Which of 13 crystals that contain aluminium has a band gap of 1.64 eV, within 0.20 eV? We answer this by calculating candidates one by one with r2SCAN in GPAW 26.7.0. Earlier calculations give the formation energy for every candidate, as listed in the following table.

```
candidate,structure,formation energy (eV/atom)
Al4CoPtRh2,P4/mmm,-0.9364
Al2HgTe4,I-4,-0.4924
Al3GaSb3As,Amm2,-0.3082
AlN,zinc blende,-1.5864
Zn2AlAgS4,I-42m,-0.9554
Al3As2P,P3m1,-0.6678
Al2Ga5InAs8,Cm,-0.4855
AlBN2,R3m,-1.0660
Al3GaIn2As6,Cm,-0.5083
Ti3Al5,Pmmm,-0.4586
Al3Ag,Cu3Au type,0.0717
Al3Cu2Pt,P4/mmm,-0.4713
ScAlN2,P4/nmm,-1.6983
```

Earlier results help here. Among crystals that contain aluminium, those whose formation energy is higher mostly have a band gap that is smaller, and this guides the choice.

For AlN, the first candidate, the result is 3.98 eV. The result is too high. Following the rule of thumb, we pick Al3As2P, which has a higher formation energy of -0.6678 eV/atom, and obtain 1.75 eV. That settles the search: this crystal is the one that was looked for.